Among 11 crystals of space group Cm, a crystal with a mean nearest-neighbour distance of 2.4702 Å (tolerance 0.0300 Å) is sought. Each candidate is calculated separately with PBEsol in VASP 6.6.1.

Candidates and their known mean atomic mass:

```
candidate    mean atomic mass (u)
Ba2CuAgO3                      71
Ga5InSb3As3                    88
SbAs3Te5Se                    106
Si5Ge3SnC3                     43
YGa5N6                         43
AlIn4P5                        64
Zn2SeS                         60
LiVSeS                         42
CdHg4Te4S                     146
Mg4Pb4SeS7                     77
GeSn4Te2S3                     90
```

In earlier results for crystals of space group Cm, crystals with a higher mean atomic mass mostly also had a larger mean nearest-neighbour distance, and this is used to direct the search.

1. For CdHg4Te4S, the first crystal calculated, the mean nearest-neighbour distance comes out as 2.7085 Å.
2. Above target. Selecting a lower mean atomic mass: SbAs3Te5Se, mean atomic mass 106 u, result 2.8004 Å.
3. SbAs3Te5Se moves the result in the wrong direction. The rule based on mean atomic mass does not hold in this case, and the search is continued. To lower the result, Mg4Pb4SeS7 is chosen, whose mean atomic mass is lower (77 u). Its value is 2.5663 Å.
4. Assuming a linear relation between the last two points gives 65 u. The remaining candidate closest to this in mean atomic mass is AlIn4P5 (64 u). Its value is 2.4722 Å.

The value lies within the tolerance around the target of 2.4702 Å, so this crystal is the one sought.